Calculations with PW91 in VASP 6.6.1 are made for one candidate at a time to find which of 12 films with (100) faces has an ionisation energy of 4.57 eV to within 0.10 eV. Prior to these calculations, all structures had been relaxed with PBE. Earlier calculations give the following values of band gap for the candidates.

```
candidate,crystal structure,film,band gap (eV)
CdSO4(100),Pmn2_1,6.6 Å,2.92
BiSbSe3(100),Pnma,5.8 Å,0.92
SiGeO4(100),Cmmm,12.3 Å,2.57
Pb5Te2Se3(100),C2/m,19.4 Å,0.55
Cs2Se3(100),Cmc2_1,8.1 Å,1.11
Si3GeC2(100),C2,10.2 Å,0.21
MgSiN2(100),Pna2_1,13.3 Å,2.18
GaAlAs2(100),Pmn2_1,8.1 Å,1.55
LaAlO3(100),I4/mcm,10.8 Å,3.76
Na3HF2(100),C2/m,10.0 Å,3.51
Pb3SeS2(100),C2/m,19.3 Å,0.45
HfO2(100),Pca2_1,10.6 Å,4.12
```

In earlier results for films with (100) faces, band gaps and ionisation energies mostly moved in the same direction: a larger band gap, a higher ionisation energy. This trend guides the selection here.

Run 1: Pb5Te2Se3(100), 4.72 eV. Too high. Moving to a smaller band gap, Pb3SeS2(100) (0.45 eV) is calculated and yields 4.54 eV. This crystal meets the target, and no further candidates need to be checked.